The mean nearest-neighbour distance of Cu2Ge (P4/nmm) as a function of share of Ge replaced by Si, with a search for a target value

For Cu2Ge (P4/nmm), I want the share of Ge replaced by Si that puts the mean nearest-neighbour distance at 2.39 Å, within 0.01 Å. The runs use PBEsol in GPAW. Runs were possible only at 0, 25, 50, 75 and 100 %, so the answer is limited to these settings.

Starting at 25 %, I get 2.42 Å. As the value is too high and one run leaves the direction open, my second run is at 0 %, with 2.45 Å. A straight line through the last two runs reaches the target at about 50 %. The nearest available setting is 50 %, which gives 2.41 Å. From a straight line through the last two points, the target should lie at about 75 %. The closest setting I can use is 75 %, and it gives 2.39 Å. This result is within the tolerance, which ends the search after four runs.